Here is a search problem. For ZrSO (P4/nmm), at which strain along [110] under uniaxial stress does the minimum direct gap come to 0.56 eV within 0.01 eV? The runs use PBEsol in the unnamed code. Keep in mind that results can be obtained for -3, -2, -1 and 0 % only, so those are the settings we can check.

The first run, at -2 %, gives 0.52 eV.
Since the result is too low and one point says nothing about the trend, we also try -1 %. This gives 0.55 eV.
We are within the tolerance now, and the search stops.